At which share of Nb replaced by Ta does the transverse speed of sound of NbP (I4_1md) reach 3.27 km/s, within 0.04 km/s? Calculations with PET-MAD-S 1.6 in UPET 0.3.1 answer this. The choice is limited to 0, 25, 50, 75 and 100 %, since runs are possible only there.

A first run at 0 % yields 3.91 km/s. At the first setting, which lies at one end of those available, the value is too high. It follows that the next candidate is 25 %. This run gives 3.59 km/s. By a straight line through the last two points the target lies at about 50 %. The run at 50 %, nearest to it, gives 3.36 km/s. Since the last step fell short, the search moves on to 100 %, which gives 2.96 km/s. The runs at 50 % and 100 % lie on either side of the target. At 75 %, between them, the value is 3.15 km/s. The neighbouring settings 50 % and 75 % bracket the target of 3.27 km/s, but neither result lies within the tolerance. The closest is 50 %, with 3.36 km/s. A straight line between the two results reaches the target at about 61 %.